This section seeks the biaxial strain in the (001) plane that brings the minimum direct gap of ZrHfO4 (P2_1) to 6.75 eV within 0.01 eV, using a series of PBE0@PBE calculations in GPAW 26.7.0. Prior to these calculations, all structures were relaxed with PBEsol. The set of settings at which calculations were possible is limited to -3.6, -2.4, -1.2 and 0 %.

Calculated at 0 %, the value is 6.48 eV. A value that is too low at an extreme setting leaves only one direction open. Accordingly, −2.4 % was examined next, and it gave 6.55 eV. The change was in the right direction but insufficient. Continuing in the same direction, a calculation at −3.6 % gives 6.75 eV. With this result inside the tolerance, the search is complete after three runs.